Finding a crystal with a chosen band gap among crystals that contain gallium

We look for a crystal among 16 crystals that contain gallium whose band gap is 2.068 eV, to within 0.100 eV. Each candidate is calculated in turn with HSE06, using VASP.

Previous calculations have established the formation energy of each candidate. These values are collected here.

| candidate | formation energy (eV/atom) |
|---|---|
| GaHO2 (Pnma) | −1.6601 |
| GaAg2BiS4 (I-42m) | −0.3749 |
| Al3Ga2InP6 (P3m1) | −0.5633 |
| MgGa2SiAs4 (Ama2) | −0.3873 |
| Ga2CdSnAs4 (I-42m) | −0.3162 |
| Ga4Te5Se (P1) | −0.4651 |
| Be2GaCuS4 (I-42m) | −0.9182 |
| AlGaAg2S4 (P222_1) | −0.7595 |
| Al3GaRu2 (C2) | −0.8126 |
| GaBAsP (R3m) | −0.1946 |
| GaInS3 (Cc) | −0.7014 |
| Al3Ga5P4N4 (P1) | −0.5447 |
| GaAgHg2Te4 (I-42m) | −0.3381 |
| GaBN2 (R3m) | −0.5267 |
| GaHO2 (R-3m) | −0.6431 |
| Al2GaAg3S6 (P31m) | −0.6970 |

In earlier results for crystals that contain gallium, crystals with a higher formation energy were mostly found to have a smaller band gap. This is taken into account when selecting the next candidate. The first candidate is Be2GaCuS4, and its band gap comes out as 3.421 eV. The result lies above the target. We therefore move to a higher formation energy and calculate Al3Ga2InP6 (−0.5633 eV/atom), which yields 1.956 eV. Since the value is too low, the next candidate is GaHO2 (R-3m), with a lower formation energy of −0.6431 eV/atom. Its result is 2.526 eV. The search ends here without a match. Based on the results so far and the rule that guided the search, the wanted crystal should have a formation energy between −0.6431 eV/atom and −0.5633 eV/atom, but none of the untried candidates falls in that range. The closest result came from Al3Ga2InP6, at 1.956 eV.